Goal for ZnSiN2 (P3m1): find the thickness of a film with (11-20) faces that gives a surface energy of 0.969 J/m², to within 0.005 J/m². Runs are done in GPAW 26.7.0 at the PBE level. Calculations are limited to 4.6, 6.2, 7.7 and 9.2 Å.

The first setting tried is 4.6 Å, which gives 1.242 J/m². Too high on the first run, which already used an extreme setting. The remaining choices all lie on one side. Trying 6.2 Å: 0.982 J/m². Not yet at the target, though the trend is right. At 7.7 Å the result is 0.969 J/m². That is within the tolerance of the target, so the search stops here.